**On the choice of biaxial strain in the (0001) plane for a specified density in Cs2LiInCl6 (R-3m)**

Calculations with r2SCAN, carried out in VASP, are used to find the biaxial strain in the (0001) plane at which Cs2LiInCl6 (R-3m) has a density of 3.45 g/cm³, to within 0.01 g/cm³. At settings other than -1.6, -0.8, 0, +0.8 and +1.6 %, no runs could be done.

The search begins at −0.8 %, where the result is 3.58 g/cm³. The current result is too high, and stretching a crystal usually lowers its density. This fixes the side on which the next setting is chosen. At +0.8 % the calculation gives 3.50 g/cm³. A straight line through the last two runs reaches the target at about +1.80 %. The nearest available setting is +1.6 %, which gives 3.45 g/cm³. This lies within the tolerance, and the search ends after three runs.